For In4As3P (Pmm2), the share of In replaced by Al is varied until the lattice parameter c is within 0.0200 Å of 5.8843 Å. The runs use PBE in VASP. The available settings are limited to 0, 25, 50, 75 and 100 %.

The search begins at 0 %, which gives 6.1241 Å.

The first run used the setting at one end of the range. Its value was too high. Only settings on one side are left, so 25 % is next. It gives 6.0006 Å.

A straight line through the last two runs reaches the target at about 49 %. The nearest available setting is 50 %, which gives 5.8952 Å.

This is within the tolerance, and the search ends here.